Calculations with PET-OMAD-S in UPET are used to find at which pressure the volume per atom of ScN (rock salt) comes to 10.809 Å³, within 0.020 Å³. Runs could be performed at 0, 1.5, 3 and 6 GPa and at no other settings.

A first calculation at 0 GPa gives 11.136 Å³.

The value so far was too high. Since pressure lowers the volume per atom, the next run moved to 3 GPa, which gave 10.965 Å³.

On a straight line through the two latest results, the target falls at about 5.7 GPa, and the run at 6 GPa, the nearest available setting, gives 10.806 Å³.

That result is within the tolerance, and no further runs were needed.